# Screening crystals that contain strontium by mean nearest-neighbour distance

I looked for one of 15 crystals that contain strontium with a mean nearest-neighbour distance of 2.119 Å within 0.020 Å, calculating the candidates one by one with SevenNet-l3i5 in SevenNet 0.13.0. The table below lists each candidate together with its mean atomic mass, known beforehand.

```json
[
  {"candidate": "BaSrZr2O6", "structure": "Fm-3m", "mean atomic mass (u)": 50.34},
  {"candidate": "SrHf2PbO6", "structure": "I-42m", "mean atomic mass (u)": 74.78},
  {"candidate": "BaSr2HfTi2O9", "structure": "P-3m1", "mean atomic mass (u)": 48.72},
  {"candidate": "SrCaSn2O6", "structure": "P4/mmm", "mean atomic mass (u)": 46.11},
  {"candidate": "SrCuBiS3", "structure": "Cmcm", "mean atomic mass (u)": 76.05},
  {"candidate": "Sr2MgMoO6", "structure": "Fm-3m", "mean atomic mass (u)": 39.15},
  {"candidate": "Sr2AgAuO4", "structure": "C2/m", "mean atomic mass (u)": 68.01},
  {"candidate": "Sr2CaF6", "structure": "Immm", "mean atomic mass (u)": 36.59},
  {"candidate": "SrHfCu10", "structure": "P6/mmm", "mean atomic mass (u)": 75.13},
  {"candidate": "SrMgTeO", "structure": "Cmcm", "mean atomic mass (u)": 63.88},
  {"candidate": "BaSr2Pb3O9", "structure": "P4/mmm", "mean atomic mass (u)": 71.88},
  {"candidate": "Sr3HfTi2O9", "structure": "P4/mmm", "mean atomic mass (u)": 45.41},
  {"candidate": "SrCePdO4", "structure": "I4mm", "mean atomic mass (u)": 56.88},
  {"candidate": "Sr3ZrRuO7", "structure": "I4mm", "mean atomic mass (u)": 47.26},
  {"candidate": "Sr3GeS", "structure": "P3m1", "mean atomic mass (u)": 73.51}
]
```

Within crystals that contain strontium, earlier results point to a larger mean nearest-neighbour distance for those with a higher mean atomic mass in most cases, so I used that as a guide. The first candidate was SrMgTeO, with a mean nearest-neighbour distance of 2.406 Å. Being above the target, this pointed towards a lower mean atomic mass, so I took Sr3ZrRuO7 next, with a mean atomic mass of 47.26 u, and got 2.167 Å. Fitting a straight line to the last two results gives a mean atomic mass of 43.92 u or so for the target. Among the rest, Sr3HfTi2O9 is closest at 45.41 u, and its value came to 2.145 Å. Since the result is above the target, I picked Sr2MgMoO6, whose mean atomic mass is lower, at 39.15 u. It came out at 2.131 Å. So this is the crystal in question, and the search ended after four runs.